## Finding the biaxial strain in the (0001) plane that gives W3MoSe6S2 (P3m1) the wanted mean nearest-neighbour distance

Using the chgnet package with CHGNet 0.3.0+D3(BJ), I searched for the biaxial strain in the (0001) plane at which the mean nearest-neighbour distance of W3MoSe6S2 (P3m1) comes to 2.4896 Å, within 0.0009 Å. The settings we could run are -1.6, -0.8, 0, +0.8 and +1.6 %. Nothing in between was computed.

First run at 0 %: 2.4981 Å.

Stretching a crystal usually moves its atoms apart. Given that the value is too high, −0.8 % is the sensible next setting, and it gives 2.4937 Å.

A linear estimate gives about −1.55 %. The closest available setting is −1.6 %, with 2.4900 Å.

This one is inside the tolerance, and the search ends with three runs.

Here are all the runs described above, in the order they were made.

| strain (%) | mean nearest-neighbour distance (Å) |
|---|---|
| 0 | 2.4981 |
| −0.8 | 2.4937 |
| −1.6 | 2.4900 |